## Finding a crystal with a set band gap among crystals that contain nitrogen

The task is to find which of 11 crystals that contain nitrogen has a band gap of 2.65 eV, within 0.10 eV. The band gap is calculated one candidate at a time with revPBE in GPAW. The structures were not relaxed with the same method. That step had been done with PBE beforehand. The mean atomic mass of every candidate was known beforehand. Here it is:

\begin{tabular}{lrr}
\hline
candidate & structure & mean atomic mass (u) \\
\hline
MgSnN2 & P3m1 & 43 \\
Ta4NbWC2N4 & Imm2 & 90 \\
YAlN2 & I4\_1/amd & 36 \\
In6As3P2N & P31m & 82 \\
GaInBN3 & P3m1 & 40 \\
Ge2N2O & Cmc2\_1 & 38 \\
BN & zinc blende & 12 \\
Sc2BiN3 & Immm & 57 \\
Sc2Al3BN6 & Cm & 22 \\
YSc4Al2N7 & C2/m & 30 \\
HfTiN2 & P4/nmm & 64 \\
\hline
\end{tabular}

The choice is guided by earlier results for crystals that contain nitrogen: in those, a higher mean atomic mass mostly came with a smaller band gap.

The search begins with In6As3P2N. Its band gap is 0.00 eV.

Since the value falls short, the next candidate is Ge2N2O, whose mean atomic mass of 38 u is lower. The result is 2.68 eV.

This is close enough to the target of 2.65 eV, so the search ends here, after two runs.